Finding a crystal with a given mean nearest-neighbour distance among crystals that contain phosphorus

We look for a crystal among 11 crystals that contain phosphorus whose mean nearest-neighbour distance is 1.5825 Å, to within 0.0300 Å. Candidates are calculated one by one with r2SCAN+rVV10 in the unnamed code. Before the search, we already know the mean atomic mass of each candidate, as listed below.

| candidate | mean atomic mass (u) |
|---|---|
| AgBP2S6 (C2) | 37.3 |
| Ga3SbAsP (Imm2) | 72.8 |
| Ga3As2P (Imm2) | 65.0 |
| Al2B4PN5 (Cm) | 16.5 |
| SiPS3 (Pc) | 31.0 |
| B3P2N (Cmcm) | 18.1 |
| Ga2In3P5 (I-4m2) | 63.9 |
| B6P5N (P-62m) | 19.5 |
| BeCdSn2P4 (I-4) | 60.3 |
| Li3PS4 (I-42m) | 22.5 |
| AgBiP2Se6 (R-3) | 85.3 |

We rely on a trend seen in earlier results for crystals that contain phosphorus. Those with a higher mean atomic mass mostly have a larger mean nearest-neighbour distance. For the first candidate, AgBiP2Se6, the mean nearest-neighbour distance comes out as 2.3276 Å. Since the result exceeds the target, the next choice is SiPS3, whose mean atomic mass of 31.0 u is lower. It yields 2.0873 Å. The result lies above the target, so the search moves to a lower mean atomic mass. Al2B4PN5, at 16.5 u, gives 1.5447 Å. Drawing a straight line through the last two results, we expect the target near a mean atomic mass of 17.5 u. B3P2N, with 18.1 u, is the nearest remaining candidate and gives 1.5900 Å. That matches the target of 1.5825 Å, so this crystal is the one sought.